**Screening crystals of space group C2/m that contain tellurium for a chosen density of states near the Fermi level**

Among 11 crystals of space group C2/m that contain tellurium, find one with a density of states near the Fermi level of 0.9 states/eV per atom (tolerance 0.1 states/eV per atom). Calculations: PBEsol in VASP 6.6.1, one candidate per run. Earlier calculations give the volume per atom of each candidate:

```
candidate  volume per atom (Å³)
Ag3BiTe4                   26.4
IrTe2                      23.6
BiSbTe4                    31.3
TaPt2Te6                   25.8
Hg2TeSe                    25.3
Fe3Te4                     19.3
V2TeSe                     18.0
MnCr2Te4                   22.5
Au3BiTe4                   26.2
Cu3BiTe4                   23.8
BiSbTe3                    32.2
```

Among crystals of space group C2/m that contain tellurium, those with a larger volume per atom have mostly had a lower density of states near the Fermi level in earlier results. That guides which candidate to try.

First up: Ag3BiTe4, giving 0.4 states/eV per atom. Fell short. Next, V2TeSe, whose volume per atom is smaller at 18.0 Å³, gives 1.1 states/eV per atom. A straight line through the last two results puts the target at a volume per atom of about 20.4 Å³. Closest among those left is Fe3Te4 (19.3 Å³), which gives 0.8 states/eV per atom. This crystal fits, so the search stops.